The target is a density of 5.940 g/cm³, within 0.080 g/cm³. The candidates are 8 crystals that contain zinc. They are calculated one after the other with PBE in VASP.

Already known for all candidates is the mean atomic mass, listed here:

| candidate | structure | mean atomic mass (u) |
|---|---|---|
| Ba2ZnBiAs | Ima2 | 124.8 |
| Li2VZnO4 | P-6m2 | 24.3 |
| BaLaZn2Ge2 | P-6m2 | 92.0 |
| BaZn2Si2 | Imm2 | 64.9 |
| ZnPb2TeS2 | I4mm | 111.9 |
| Ba3Zn2As4 | C2/m | 93.6 |
| Mg2Zn | P-62m | 38.0 |
| Zn4SeS3 | Cm | 54.6 |

Earlier results for crystals that contain zinc show that a higher mean atomic mass mostly goes with a higher density. This guides the choice among these candidates.

The first candidate is BaZn2Si2. Its density comes out at 5.112 g/cm³.

Below target. We move to a higher mean atomic mass and calculate BaLaZn2Ge2, at 92.0 u. This gives 5.933 g/cm³.

Its result meets the target of 5.940 g/cm³. This crystal is the answer.